For Ga2C3N6 (R-3c), the question is which share of Ga replaced by In gives a volume per atom of 13.30 Å³, to within 0.10 Å³. It is answered with PBEsol calculations in Quantum ESPRESSO. The choice of setting is confined to 0, 25, 50, 75 and 100 %.

A first run at 50 % yields 12.70 Å³. As the value is too low and the direction is not yet known, the next run is at 100 %. It yields 14.06 Å³. A linear estimate from the last two runs puts the target near 72 %. The closest setting available, 75 %, gives 13.37 Å³. That is close enough to 13.30 Å³, and the search finishes here.

All runs described above are listed below in the order in which they were carried out.

```
share replaced (%)  volume per atom (Å³)
50                                 12.70
100                                14.06
75                                 13.37
```